For KBr (rock salt), the pressure is to be found at which the minimum direct gap equals 5.609 eV to within 0.020 eV. The question is answered by calculations with HSE06, using PySCF 2.15.1. Prior to these calculations, all structures were relaxed with r2SCAN. No settings other than 0, 1, 2 and 4 GPa were considered in the calculations.

At 0 GPa, the first run yields 5.456 eV. A value that was too low was obtained in the first run, which used one of the two extreme settings. The remaining candidates all lay on one side, and 1 GPa was taken next. The result was 5.606 eV. This value lies within the tolerance, so the search was concluded after two runs.